Volume per atom of Au (P6_3/mmc) as a function of share of Au replaced by Ag

Calculations with PBEsol in SIESTA are used to find the share of Au replaced by Ag that gives Au (P6_3/mmc) a volume per atom of 17.15 Å³, with a tolerance of 0.02 Å³. Runs are available at 0, 25, 50, 75 and 100 % and at no intermediate or further settings.

The first calculation is done at 75 % and gives 16.91 Å³. The first value is under the target. To find which way to go, 25 % is tried next, which gives 17.16 Å³. The result is within the tolerance, which ends the search. In total, two runs were needed. The interpolated setting that gives exactly 17.15 Å³ is about 27.0 %.